### Dependence of the mean nearest-neighbour distance of NiPdSiGe (Pmn2_1) on biaxial strain in the (001) plane

The question addressed was at what biaxial strain in the (001) plane the mean nearest-neighbour distance of NiPdSiGe (Pmn2_1) would be 2.391 Å, with a tolerance of 0.001 Å. It was answered by a series of PBE calculations in VASP. Runs were possible only at the following settings: 0, +1.5, +3 and +4.5 %.

The search began at +4.5 %, where the result was 2.410 Å. The current value was too high, and because stretching a crystal usually moves its atoms apart, the search turned to the side this implied. At +1.5 % the result was 2.399 Å. From a linear estimate based on the last two runs, the target was expected at about -0.7 %. The next run, at 0 %, gave 2.391 Å. This met the target of 2.391 Å within the tolerance, and no further runs were made.